# Selection among films that contain hafnium by electron affinity

Among 10 films that contain hafnium, we seek a crystal whose electron affinity equals 4.08 eV to within 0.20 eV. Candidates are calculated one after the other with PBEsol, using CP2K. All calculations use structures relaxed beforehand with PBE. From earlier calculations, the band gap of the candidates is as follows.

```
candidate        crystal structure    film  band gap (eV)
HfPbS3(010)                   Pnma   5.7 Å            1.7
HfSnO4(010)                   Cmmm  10.3 Å            0.9
HfTiO4(100)                   C2/m  10.3 Å            2.3
HfO2(001)                     Pbca  10.2 Å            3.7
BaSrZrHfO6(100)                I-4  11.7 Å            3.6
Zr3HfO8(010)                  Immm   6.9 Å            3.8
HfGeO4(010)                   Cmmm  10.0 Å            0.7
HfTi2Si3C6(010)                 Cm   9.7 Å            0.6
ZrHfO4(001)                 P2_1/c  10.8 Å            3.5
Ba2HfO4(001)                I4/mmm  13.5 Å            2.9
```

The selection relies on a trend found earlier for films that contain hafnium: a larger band gap mostly accompanies a smaller electron affinity.

The first calculation, for HfSnO4(010), yields an electron affinity of 6.12 eV.

The result exceeds the target. The next candidate is therefore Ba2HfO4(001), whose band gap is larger at 2.9 eV. Its result is 0.77 eV.

A linear estimate from the last two results puts the target near a band gap of 1.7 eV. The closest remaining candidate is HfPbS3(010), with 1.7 eV, which yields 4.16 eV.

Since this crystal matches the target of 4.08 eV, the search concludes with it.